**Mean nearest-neighbour distance of Mg (hcp) as a function of biaxial strain in the (11-20) plane**

For Mg (hcp), the biaxial strain in the (11-20) plane is sought at which the mean nearest-neighbour distance equals 3.1036 Å, with a tolerance of 0.0030 Å. The values are obtained from calculations with PBEsol in VASP. For this purpose, computations are limited to the values -2.4, -1.6, -0.8 and 0 %.

A first calculation is carried out at -1.6 % and returns 3.1229 Å.

It is known that stretching a crystal usually moves its atoms apart. As the value at this stage is too high, the search proceeds to -2.4 %, which gives 3.1045 Å.

This agrees with the target within the tolerance, so no further calculation is required.